Exercise: setting the mean nearest-neighbour distance of CoNi3Si4 (Pmc2_1) by changing the biaxial strain in the (001) plane

Here the task is to tune the biaxial strain in the (001) plane until the mean nearest-neighbour distance of CoNi3Si4 (Pmc2_1) is 2.248 Å, within 0.001 Å. The runs are done with PBEsol in SIESTA 5.4.2. The available runs cover -4.5, -3, -1.5 and 0 %, and no other settings.

We start at 0 % and get 2.266 Å. The current value is too high. We know that stretching a crystal usually moves its atoms apart. That points to −1.5 % as the next setting, and it gives 2.261 Å.

Fitting a straight line through the last two runs gives about −5.4 % for the target. The next run is therefore at −4.5 %, the nearest available setting, and gives 2.248 Å. This is within the tolerance, so the search ends here.